Search among crystals that contain carbon for a crystal with a specified bulk modulus

We searched 13 crystals that contain carbon for a crystal whose bulk modulus equals 120.6 GPa to within 8.0 GPa, calculating one candidate at a time with PET-OMat-S in UPET. The formation energy of each candidate, known from earlier calculations, is listed below.

```
candidate   structure  formation energy (eV/atom)
MgZn3C4N8          C2                       -0.27
ZrNbC2          P-3m1                       -0.73
TaW2C3          P-6m2                       -0.23
NbMnC           I-4m2                       -0.08
Mn3GaC          Pm-3m                       -0.18
TaNb4C5          C2/m                       -0.55
Si3Ge2C3         Fmm2                        0.28
MgV2C2           P4mm                        0.00
TaNbVC3          C2/m                       -0.52
ZrTiCrC         P-6m2                       -0.17
Ta4Nb3C7         R-3m                       -0.59
Zr4Nb2C3N3       P3m1                       -1.21
Zr3CN             R3c                       -1.10
```

For crystals that contain carbon, previous results indicated that a higher formation energy was mostly accompanied by a lower bulk modulus. This trend was used to choose the next candidate.

1. The initial candidate, MgV2C2, gave a bulk modulus of 92.0 GPa.
2. The result was too low, so a crystal with a lower formation energy was chosen next: ZrTiCrC, with a formation energy of -0.17 eV/atom. It gave 118.9 GPa.

This crystal was therefore the one sought, and the search ended.